Goal: a band gap of 2.65 eV, to within 0.07 eV. The candidates are 13 crystals that contain gallium. r2SCAN calculations in VASP are run for one at a time. Earlier calculations give the mean nearest-neighbour distance of each candidate. The table lists them.

<table>
<tr><th>candidate</th><th>structure</th><th>mean nearest-neighbour distance (Å)</th></tr>
<tr><td>GaAuTe2</td><td>I-42d</td><td>2.675</td></tr>
<tr><td>Zn4AlGaAg2Se8</td><td>Amm2</td><td>2.446</td></tr>
<tr><td>Ga2In4As3P3</td><td>P1</td><td>2.464</td></tr>
<tr><td>Ga2InAs3</td><td>I-4m2</td><td>2.496</td></tr>
<tr><td>ScGa3N4</td><td>Pm</td><td>1.961</td></tr>
<tr><td>GaIn2Sb3</td><td>P-3m1</td><td>2.957</td></tr>
<tr><td>Al5GaAs6</td><td>Cm</td><td>2.456</td></tr>
<tr><td>Ga6Sb2P3N</td><td>P3m1</td><td>2.323</td></tr>
<tr><td>AlGaIn4Sb2P4</td><td>Cm</td><td>2.478</td></tr>
<tr><td>AlGa4SbAs4</td><td>Cm</td><td>2.472</td></tr>
<tr><td>Ga2InSb3</td><td>P3m1</td><td>2.685</td></tr>
<tr><td>Y6AlGaC2</td><td>Fm-3m</td><td>2.638</td></tr>
<tr><td>Al4GaSb3As2</td><td>Cm</td><td>2.549</td></tr>
</table>

Among crystals that contain gallium, a larger mean nearest-neighbour distance mostly goes with a smaller band gap. Earlier results show this. We use it to pick the next candidate.

1. First up: AlGaIn4Sb2P4, with a band gap of 0.88 eV.
2. Too low. We move to a smaller mean nearest-neighbour distance and pick ScGa3N4 (1.961 Å). The result is 2.63 eV.

The result matches 2.65 eV within the tolerance. The search among the crystals stops here.